**Screening crystals of three elements by shear modulus**

This part of the data set looks for a crystal among 9 crystals of three elements whose shear modulus is 108.12 GPa, to within 4.00 GPa. Candidates are calculated one after the other with PET-OMat-S in UPET.

The table below shows the mean nearest-neighbour distance of every candidate, as known from earlier calculations.

```
candidate           mean nearest-neighbour distance (Å)
CoPdRu2 (P4/mmm)                                 2.5884
Cr3GaB4 (Pmmm)                                   1.9644
Al3Ni5Ge2 (P4/mmm)                               2.5180
YPdC2 (Amm2)                                     1.8724
Co10NiAg (P3m1)                                  2.4573
Al2PtRh (C2/m)                                   2.5966
KMnAs (P4/nmm)                                   2.7683
ZrGe5Pb4 (I-4)                                   2.7413
Ga2TlSb3 (I-4m2)                                 2.7464
```

Since earlier results for crystals of three elements show that those with a larger mean nearest-neighbour distance mostly have a lower shear modulus, the mean nearest-neighbour distance served as a guide in choosing the next candidate.

The search begins with KMnAs, and the calculation gives 12.58 GPa. Being below the target, this calls for a smaller mean nearest-neighbour distance. The next candidate is therefore Cr3GaB4, whose mean nearest-neighbour distance of 1.9644 Å leads to 110.09 GPa. This crystal is therefore the one the search was looking for, found after two runs.